This section looks for a crystal among 15 crystals of three elements whose effective hole mass is 0.983 mₑ, within 0.100 mₑ. Candidates are calculated one after another with r2SCAN in GPAW. These calculations start from structures that had already been relaxed with PBE. The table below lists the minimum direct gap of each candidate, taken from earlier calculations.

| candidate | minimum direct gap (eV) |
|---|---|
| RbLuS2 (R-3m) | 3.518 |
| GaCuSe2 (I-42d) | 0.317 |
| Al2AsP (R3m) | 2.633 |
| AlGa7As8 (Cm) | 0.762 |
| AlGa5N6 (Cm) | 2.615 |
| LiTlF4 (R-3m) | 3.408 |
| KLuS2 (R-3m) | 3.629 |
| Al3As2P (P3m1) | 2.573 |
| B2PN (P3m1) | 1.066 |
| GeCO4 (C2) | 4.665 |
| AlAgTe2 (I-42d) | 1.544 |
| ZnSiN2 (P3m1) | 1.052 |
| In2CdS4 (spinel) | 1.683 |
| YSc2N3 (P-3m1) | 1.157 |
| In2CdO4 (spinel) | 1.448 |

Within crystals of three elements, earlier results point to a larger effective hole mass for those with a larger minimum direct gap, in most cases. This serves as a guide in the search.

For YSc2N3, the first candidate, the result is 0.363 mₑ. The result falls short of the target. Moving to a larger minimum direct gap, the next candidate is In2CdS4 (1.683 eV), which gives 0.991 mₑ. This is the crystal that was looked for, so the search ends here.